The pressure at which K2Na2I2O (I4/mmm) attains a given band gap

The pressure is sought at which K2Na2I2O (I4/mmm) has a band gap of 1.463 eV, within 0.006 eV, using calculations with PBEsol in VASP 6.6.1. No settings other than 0, 1, 2 and 4 GPa were accessible to the calculations.

The search starts at 0 GPa, which gives 1.406 eV. The first run, at the extreme end of the available settings, gives a value below the target, so only the settings on one side remain. The next is 2 GPa, which gives 1.467 eV. This is close enough to the target, and two runs suffice.